To find which of 9 crystals of space group Cm reached a minimum optical phonon frequency of 24.24 cm⁻¹, within 3.00 cm⁻¹, candidates were calculated singly with PBE in VASP. Earlier calculations had already given the mean nearest-neighbour distance of each candidate, as listed below.

| candidate | mean nearest-neighbour distance (Å) |
|---|---|
| Al4SbAsP2 | 2.436 |
| Al2AsP | 2.409 |
| Al2GaInSb4 | 2.711 |
| Sc2AlInN4 | 2.173 |
| Cd3HgSe2S2 | 2.613 |
| Ga4Sb2AsP | 2.492 |
| ZnCdHg2S4 | 2.470 |
| La2LuYO6 | 2.267 |
| Al8AsP7 | 2.388 |

Earlier results for crystals of space group Cm showed that those with a larger mean nearest-neighbour distance mostly had a lower minimum optical phonon frequency, and this guided the choice. The calculation for Ga4Sb2AsP, the first candidate, gave 46.18 cm⁻¹. Since the value was above the target, Cd3HgSe2S2 was tried next, with a larger mean nearest-neighbour distance of 2.613 Å. The result was 25.51 cm⁻¹. The search stopped at Cd3HgSe2S2, whose value of 25.51 cm⁻¹ met the target. It had taken two runs.